# Finding the biaxial strain in the (001) plane that gives NiPt3Si4 (Pmc2_1) the wanted mean nearest-neighbour distance

Let's find which biaxial strain in the (001) plane brings the mean nearest-neighbour distance of NiPt3Si4 (Pmc2_1) to 2.4002 Å, within 0.0010 Å. The calculations use SevenNet-l3i5 in SevenNet. Runs exist for -1.5, -0.75, 0, +0.75 and +1.5 %. Those are the only settings we can pick from.

The first run, at 0 %, gives 2.3898 Å.
The current value is too low. It is known that stretching a crystal usually moves its atoms apart. Following that, the next setting is +0.75 %, with a result of 2.3948 Å.
A straight line through the last two results hits the target at roughly +1.56 %. The nearest setting to that is +1.5 %, which gives 2.4001 Å.
This is close enough to the target of 2.4002 Å, and we can stop.